To find a shear modulus of 49.85 GPa within 2.00 GPa among 11 crystals of space group R-3, candidates are calculated one at a time with PET-OMat-S in UPET.

Values of volume per atom for all candidates, taken from earlier calculations, are as follows.

| candidate | volume per atom (Å³) |
|---|---|
| KAlC2O6 | 11.875 |
| VInO3 | 25.375 |
| MgCo4S6 | 14.129 |
| Ta3Nb3Sb2 | 18.778 |
| MgOsO3 | 10.815 |
| Cs8BaPbBr12 | 46.921 |
| MnCoC2O6 | 10.208 |
| MgSnSe3 | 25.363 |
| ZnPtF6 | 13.233 |
| Li3CoF6 | 10.246 |
| La2AlFeO6 | 11.532 |

Earlier results for crystals of space group R-3 show that those with a larger volume per atom mostly have a lower shear modulus, which guides the choice.

For the first candidate, VInO3, the shear modulus is 10.49 GPa.

The value falls short of the target, so MnCoC2O6, with a smaller volume per atom of 10.208 Å³, comes next and gives 50.22 GPa.

This result is within tolerance of the target, so this is the crystal sought.